The target was a formation energy of -0.04 eV/atom, within 0.01 eV/atom, for Au2P3 (C2/m), to be reached by choosing the share of Au replaced by Cd. The calculations were done with PBEsol in VASP. Runs were possible only at 0, 25, 50, 75 and 100 %.

The first calculation was done at 0 % and gave -0.13 eV/atom. Because the first run had already used an extreme setting and its value was too low, the search could only move in one direction. The next run used 50 %, which gave -0.04 eV/atom. Since this lay within the tolerance, the search was complete.